Question: at which pressure does the band gap of Li2TiGeO5 (P4/nmm) reach 3.701 eV, within 0.009 eV? Calculations with PBEsol in Quantum ESPRESSO answer it. The set of possible settings is fixed. It consists of 0, 5, 10 and 15 GPa.

At 0 GPa, the first run gives 3.619 eV. A value that is too low at an end setting leaves one direction open. The search takes that direction. 10 GPa gives 3.756 eV. Draw a straight line through the last two results. It meets the target at roughly 6.0 GPa. Next run: 5 GPa, giving 3.696 eV. The tolerance is met. The search stops here.